Calculations with r2SCAN, carried out in GPAW, were used to determine the biaxial strain in the (11-20) plane at which the density of Al2AsP (R3m) equals 3.150 g/cm³ within 0.008 g/cm³. Results exist for the settings -3.6, -2.4, -1.2 and 0 % only. Intermediate settings were not computed.

The search begins at 0 %, where the result is 3.054 g/cm³. As stretching a crystal usually lowers its density, and the value obtained so far was too low, the search continued with -2.4 %. The result was 3.155 g/cm³. The search therefore ends, having required two runs in total.